Among 10 crystals of space group P-4m2, I searched for one with a lattice parameter a of 4.04 Å, within 0.02 Å. The calculations used PBE+rVV10L in VASP, one candidate per run.

The mean atomic mass is already known for each candidate. Here it is:

| candidate | mean atomic mass (u) |
|---|---|
| ZrHfO4 | 56 |
| LuTaN2F2 | 70 |
| LuNbO4 | 55 |
| In2AsP | 84 |
| LuSbN2F2 | 60 |
| Ga2AsP | 61 |
| ZnGeAs2 | 72 |
| HfSnO4 | 60 |
| Li2MnCoP2 | 32 |
| HfNbO4 | 56 |

Earlier results for crystals of space group P-4m2 show that those with a higher mean atomic mass mostly have a larger lattice parameter a. I used that to choose among the candidates.

The search began with In2AsP. That gives 4.27 Å.

That is too high. So the next candidate has a lower mean atomic mass: ZnGeAs2, at 72 u. It gives 4.03 Å.

That settles it, after two runs in total.